# The share of Se replaced by S at which MoSe2 (single layer) reaches the target in-plane Young's modulus

At which share of Se replaced by S does the in-plane Young's modulus of MoSe2 (single layer) reach 125.85 N/m, within 1.00 N/m? Calculations with PET-MAD-S 1.6 in UPET are used to find out. The accessible settings are limited to 0, 16.7, 66.7, 83.3 and 100 %.

Starting at 16.7 %, the calculation returns 102.94 N/m. The value is below the target, but the direction of change is not yet known. At 66.7 %, a second run gives 114.59 N/m. The value moved toward the target without reaching it, so the search continues to 83.3 %. There the result is 120.21 N/m. A linear estimate from the last two results puts the target near 100 %. The closest setting available, 100 %, gives 126.43 N/m. This meets the tolerance. The search is complete.